For CaCdF4 (R-3m), the biaxial strain in the (10-10) plane is sought at which the minimum direct gap comes to 4.56 eV, within 0.01 eV. Each run is a calculation with PBE in Quantum ESPRESSO. The set of settings at which calculations were possible is limited to 0, +0.75, +1.5 and +2.25 %.

Calculated at +0.75 %, the value is 4.50 eV. As the value is too low and the direction of change is not yet known, a further calculation is performed at +1.5 %. It gives 4.45 eV. On a linear estimate from the last two points, the target should be reached at roughly -0.15 %. At 0 %, the nearest setting available, the calculation gives 4.56 eV. The target is thus reached within the tolerance, and the search ends here.

The following table gathers the runs described in this section, listed in the order in which they were performed.

```
strain (%)  minimum direct gap (eV)
0.75                           4.50
1.5                            4.45
0                              4.56
```